Here the search is over 15 films that contain nitrogen for an ionisation energy of 5.46 eV, allowing 0.10 eV. The calculations are done one at a time with PBE in GPAW 26.7.0. Here is the band gap for each candidate, taken from earlier calculations:

| candidate | crystal structure | film | band gap (eV) |
|---|---|---|---|
| YScInN3(010) | Imm2 | 9.5 Å | 1.29 |
| Al2Ga3N5(110) | – | 8 Å, Al at the surface | 1.45 |
| ScN(001) | rock salt | 4.5 Å | 0.52 |
| InAlN2(010) | Pmc2_1 | 17.4 Å | 0.87 |
| Cs2SeC2SN2(100) | – | 8 Å, Se at the surface | 3.78 |
| NbNO(110) | I4_1md | 5.6 Å | 1.89 |
| TaNO(001) | C2/m | 19.3 Å | 1.68 |
| AlGaAsN(11-20) | R3m | 7.2 Å | 0.43 |
| Sc2AlN3(001) | Immm | 18.5 Å | 0.71 |
| BN(10-10) | wurtzite | 4.4 Å | 4.54 |
| Y2ScInN4(100) | I-4m2 | 4.8 Å | 1.02 |
| AlInSbN(11-20) | R3m | 3.9 Å | 1.44 |
| YSc5N6(100) | C2/m | 9.7 Å | 0.44 |
| ScAlN2(11-20) | R-3m | 6.1 Å | 1.34 |
| GaAlN2(100) | Pmn2_1 | 4.8 Å | 1.55 |

Earlier results show that, for films that contain nitrogen, those with a larger band gap mostly have a higher ionisation energy. The choice of candidates follows this.

Starting with Al2Ga3N5(110), the calculated ionisation energy is 5.33 eV.

This is too low. Going to a larger band gap leads to GaAlN2(100), at 1.55 eV, which gives 5.46 eV.

With this result the crystal counts as a match for 5.46 eV, and no further candidates need to be checked.